**Crystals of two elements screened for a target maximum atomic spin moment**

This memo describes a search among 13 crystals of two elements for a crystal whose maximum atomic spin moment is 2.3 μB, within 0.1 μB. Each candidate is calculated in turn with BLYP in VASP. Before these calculations, the structures were relaxed with PBEsol.

The table below lists the density of states near the Fermi level of every candidate, taken from earlier calculations.

```
candidate           DOS within 0.2 eV of the Fermi level (states/eV per atom)
FeGe (P2_13)                                                              0.9
MnZn (CsCl type)                                                          0.6
Fe2Ge (P6_3/mmc)                                                          1.0
Ti3Fe5 (Im-3m)                                                            0.6
FeNi (P4/mmm)                                                             0.6
FeGe (zinc blende)                                                        2.0
AuIr (WC type)                                                            1.3
Co3Rh (Cu3Au type)                                                        1.4
Fe2C (Pnnm)                                                               0.8
Fe2Si (P6_3/mmc)                                                          1.0
Mn3Sn (P6_3/mmc)                                                          1.0
FeB (Pnma)                                                                0.8
CrTe (NiAs type)                                                          0.7
```

Earlier results for crystals of two elements show that those with a higher density of states near the Fermi level mostly have a smaller maximum atomic spin moment. This guides the choice of candidates.

First, Fe2C is calculated, giving 1.6 μB.

This is too low, so the next candidate has a lower density of states near the Fermi level: Ti3Fe5, whose density of states near the Fermi level is 0.6 states/eV per atom. It gives 2.4 μB.

This crystal meets the requirement, and the search ends here.